A target minimum direct gap among crystals that contain chlorine

Which of 12 crystals that contain chlorine has a minimum direct gap of 3.76 eV, within 0.20 eV? Calculations with HSE06@PBE in GPAW 26.7.0, one candidate at a time, can find out. The atoms sit where a prior relaxation with PBE+D3(BJ) placed them. Already on hand for all candidates is the mean atomic mass, given below.

| candidate | mean atomic mass (u) |
|---|---|
| ZnHgCl4 (P-4m2) | 67.96 |
| GaTeCl (Pnnm) | 77.59 |
| CaMgCd2Cl8 (P2/m) | 47.73 |
| ZrHfCl8 (P2) | 55.33 |
| MgCdCl4 (P2/m) | 46.42 |
| GaInBiCl (P6_3mc) | 107.24 |
| AuCl (P4_2/ncm) | 116.21 |
| ZnCl2 (Pna2_1) | 45.43 |
| BeCl2 (Ibam) | 26.64 |
| Zn3Bi2S2Cl8 (C2/m) | 64.12 |
| BeBrCl (Pbam) | 41.46 |
| BeBrCl (Ima2) | 41.46 |

Earlier results for crystals that contain chlorine show that those with a higher mean atomic mass mostly have a smaller minimum direct gap, which helps guide the choice.

A calculation for ZnCl2 opens the search and yields 5.43 eV.

Too high, then. Next is ZnHgCl4, whose mean atomic mass of 67.96 u is higher, and it yields 3.57 eV.

This crystal fits, and the search ends here.